This section searches for the pressure that gives Cu3Pt (Cu3Au type) a mean nearest-neighbour distance of 2.558 Å, within 0.002 Å, using PBEsol in the unnamed plane-wave code. Runs are limited to 0, 3, 6, 9 and 12 GPa, and no other setting can be chosen.

Our first setting is 0 GPa. The result is 2.593 Å. The current value is too high. Since pressure usually brings the atoms closer together, the next setting has to lie on the side that corrects this, which is 3 GPa. It gives 2.581 Å.

A linear estimate based on the last two runs points to about 8.8 GPa. At 9 GPa, the closest setting available, we obtain 2.558 Å. This meets the target within the tolerance, and the search is complete after three runs.